We want to find the pressure at which the density of Rh (fcc) comes to 12.480 g/cm³, to within 0.020 g/cm³, and use PBE calculations in Quantum ESPRESSO for this purpose. Runs exist for 0, 2.5, 5, 7.5 and 10 GPa and for no other settings, so the question has to be answered on this grid.

The first run, at 0 GPa, gives 12.137 g/cm³. As pressure raises the density, and the present value is too low, the search moves towards 2.5 GPa. With this setting we obtain 12.252 g/cm³. From a straight line through the two latest points, the target should lie near 7.5 GPa. The closest setting available, 7.5 GPa, yields 12.470 g/cm³. This agrees with the target within the tolerance, which concludes the search.

For reference, the runs described in this section are gathered below, listed in the order in which they were performed.

```
pressure (GPa)	density (g/cm³)
0	12.137
2.5	12.252
7.5	12.470
```